Crystals of space group Pm screened by density

Task: among 9 crystals of space group Pm, find one whose density is 3.032 g/cm³, within 0.100 g/cm³. The density comes from r2SCAN calculations in VASP 6.6.1, done one at a time.

The candidates and their known mean atomic masses are as follows.

| candidate | mean atomic mass (u) |
|---|---|
| Al2GaIn2Sb3As2 | 87 |
| ZrNiPt2Ge4 | 104 |
| Si4SnC3 | 33 |
| Hf2Ti5IrSi8 | 63 |
| Ti3GeO8 | 29 |
| Zr2CN | 52 |
| Sc3InO6 | 35 |
| TiV2WO8 | 38 |
| AlInSbAs | 85 |

In crystals of space group Pm, as earlier results show, the density mostly rises with the mean atomic mass: a higher mean atomic mass goes with a higher density. This guides the search.

The first calculation, for AlInSbAs, gives 4.879 g/cm³.

The value lies above the target, so the next candidate needs a lower mean atomic mass. Hf2Ti5IrSi8, with 63 u, gives 6.954 g/cm³.

The result for Hf2Ti5IrSi8 moved away from the target, against the rule of thumb. So the mean atomic mass is not all that counts. The search goes on. Since the value is too high, Ti3GeO8 is chosen next for its lower mean atomic mass, 29 u. It gives 3.088 g/cm³.

This crystal meets the target, which ends the search after three runs.